Using PET-OMAD-S in UPET, I look for the biaxial strain in the (100) plane at which the mean nearest-neighbour distance of PdIrGe (P4/nmm) equals 2.403 Å, within 0.004 Å. For this exercise, runs are possible at -1, 0, +1 and +2 % only.

I begin with 0 %, which yields 2.413 Å. With the value too high, I look at what we know: stretching a crystal usually moves its atoms apart. This points me to -1 %, and that run gives 2.395 Å. The search ends without a match. The target of 2.403 Å lies between the results for -1 % and 0 %, which are neighbours, yet both miss the tolerance. I report -1 % as the closest, with 2.395 Å. Interpolating linearly between the two gives about -0.6 %.